Change in volume per atom among molybdenum-doped crystals that contain carbon

Target: a change in volume per atom of -0.599 %, within 0.060 %. Candidates: 11 molybdenum-doped crystals that contain carbon. Method: PBEsol in Quantum ESPRESSO, one calculation at a time. Each candidate has a known distance to the site's neighbours from earlier work. The values are these:

| candidate | crystal structure | defect | mean distance to neighbours (Å) |
|---|---|---|---|
| Zr3VC4 | Pm-3m | Mo-doped, cell of 32 atoms | 2.2904 |
| Ti2CN | R-3m | Mo-doped, cell of 28 atoms | 2.1495 |
| TiC | rock salt | Mo-doped, cell of 32 atoms | 2.1443 |
| Hf2TiC2N | I4mm | Mo-doped, cell of 30 atoms | 2.2480 |
| TaVC2 | R-3m | Mo-doped, cell of 28 atoms | 2.1908 |
| Hf3TiC4 | Pmmm | Mo-doped, cell of 32 atoms | 2.2291 |
| VAlC2 | P3m1 | Mo-doped, cell of 32 atoms | 2.0285 |
| Nb3CN2 | P-6m2 | Mo-doped, cell of 24 atoms | 2.2073 |
| TaC | NiAs type | Mo-doped, cell of 36 atoms | 2.2588 |
| HfNbC2 | R-3m | Mo-doped, cell of 28 atoms | 2.2255 |
| TaVC | P-3m1 | Mo-doped, cell of 24 atoms | 2.0947 |

For molybdenum-doped crystals that contain carbon, a larger distance to the site's neighbours mostly goes with a smaller change in volume per atom. We use this to pick the next candidate.

The first candidate is Mo-doped TaVC. Its change in volume per atom comes out at 0.743 %.

The result is above the target. So the next pick is Mo-doped TaC, with a larger distance to the site's neighbours of 2.2588 Å. It gives -0.589 %.

That is close enough to -0.599 %. This crystal is the answer.